## Which of the films that contain tin reaches the wanted surface energy

The aim here is to find which of 11 films that contain tin has a surface energy of 2.236 J/m² within 0.070 J/m², calculating the surface energy with PET-OMAD-S in UPET 0.3.1 for one candidate at a time. For each candidate, the mean nearest-neighbour distance is already known from previous calculations and is shown below.

```
candidate	crystal structure	film	mean nearest-neighbour distance (Å)
PdSn(001)	Pnma	9.4 Å	2.6513
CuPtSn2(10-10)	P-3m1	10.6 Å	2.6204
LuAuSn(110)	half-Heusler	7.1 Å	2.7977
SnPb4S5(100)	I4/mmm	8.5 Å	2.7158
CdSnAs2(11-20)	R-3m	8.0 Å	2.6976
CuAu2Sn3(11-20)	R-3c	7.4 Å	2.6418
Si2Sn(110)	I4_1/amd	8.7 Å	2.4869
SnPbTe2(110)	P4/mmm	16.2 Å	3.0762
Si3SnC4(11-20)	R3m	8.1 Å	1.8701
MgSnN2(11-20)	P3m1	6.8 Å	2.0105
Mg2SiSnN4(100)	I-4	9.5 Å	1.8620
```

Since earlier results for films that contain tin mostly pair a larger mean nearest-neighbour distance with a lower surface energy, candidates were chosen with this in mind.

For PdSn(001), the first candidate, the calculated surface energy is 1.010 J/m².

The value is too low, which points to a crystal with a smaller mean nearest-neighbour distance, and MgSnN2(11-20), whose mean nearest-neighbour distance is 2.0105 Å, yields 1.400 J/m².

Being too low, the result leads to Mg2SiSnN4(100), a candidate with a smaller mean nearest-neighbour distance of 1.8620 Å. Its calculation gives 2.897 J/m².

Drawing a straight line through the last two points gives a mean nearest-neighbour distance of roughly 1.9276 Å for the target, and the nearest remaining candidate, Si3SnC4(11-20) (1.8701 Å), yields 2.203 J/m².

This is the crystal that was sought, and the search ends here.